Locating a target lattice parameter a among crystals of space group C222 that contain phosphorus

The question is which of 8 crystals of space group C222 that contain phosphorus has a lattice parameter a of 5.53 Å, within 0.02 Å. The lattice parameter a is calculated with PBEsol in Quantum ESPRESSO, one candidate at a time. The candidates and their known mean atomic mass are these:

| candidate | mean atomic mass (u) |
|---|---|
| In6AsP5 | 76.6 |
| Al4Cu2AsPSe4 | 54.7 |
| AlGa5P6 | 46.8 |
| In4Cu2AsPSe4 | 84.0 |
| Sc4Cu2AsPSe4 | 60.7 |
| Al2BP3 | 26.3 |
| Al6AsP5 | 32.6 |
| Al4GaInP6 | 39.9 |

For crystals of space group C222 that contain phosphorus, earlier results show that a higher mean atomic mass mostly goes with a larger lattice parameter a, and this guides the choice.

First, Sc4Cu2AsPSe4 is calculated, giving 5.85 Å. Too high. Moving to a lower mean atomic mass, the next candidate is Al4GaInP6 (39.9 u), which gives 5.53 Å. The result meets the target of 5.53 Å within the tolerance, so this is the crystal sought.